Among 11 crystals that contain cadmium, I'm looking for one whose density comes to 6.2 g/cm³, within 0.1 g/cm³. Method: HSE06 in VASP 6.6.1, one candidate per run. The candidates, with their mean atomic mass, which is known already:

```
candidate	structure	mean atomic mass (u)
Be4CdSe3S2	I-4m2	44.9
Cd4Te2SeS	Cm	102.0
AlCd2AgSe4	I-42m	84.4
HfCdCu2S4	I-42m	68.3
AlCdSbSe	R3m	85.0
InCd2AuSe4	I-42m	106.6
Ga2CdSnAs4	I-42m	83.8
CdZnS2	I-42d	60.5
Cd5HgSe6	P31m	103.0
HfCd2Cu4SnS8	Amm2	64.5
AlCdAsSe	R3m	73.3
```

Earlier results for crystals that contain cadmium show that those with a higher mean atomic mass mostly have a higher density as well. That guides which candidate to try. Candidate 1 is HfCdCu2S4, with a density of 5.3 g/cm³. That's too low, so next is a crystal with a higher mean atomic mass: Cd4Te2SeS, at 102.0 u. It gives 5.4 g/cm³. Too low. Going to a higher mean atomic mass, I picked InCd2AuSe4 (106.6 u), which gives 6.2 g/cm³. So this crystal is the one, and no further candidates need checking.